Here's the question. At what share of Ag replaced by Li does the volume per atom of AgBr (rock salt) reach 22.4 Å³, within 0.3 Å³? We answer it with r2SCAN+D3(BJ) calculations in VASP. We can't pick any setting we like. We can run at 0, 25, 75 and 100 %, and only there.

The first run is at 25 %, and it gives 23.1 Å³. We're above the target. Which way to move? One run can't say. So we try 0 %, and get 23.6 Å³. Draw a straight line through the last two runs. It hits the target at about 60 %. The nearest setting we can use is 75 %. There we get 21.5 Å³. No setting hits the target. 22.4 Å³ falls between the results of 25 % and 75 %, which are neighbours. Both miss the tolerance. 25 % comes closest, at 23.1 Å³. Drawing a line between them, we would hit the target near 47 %.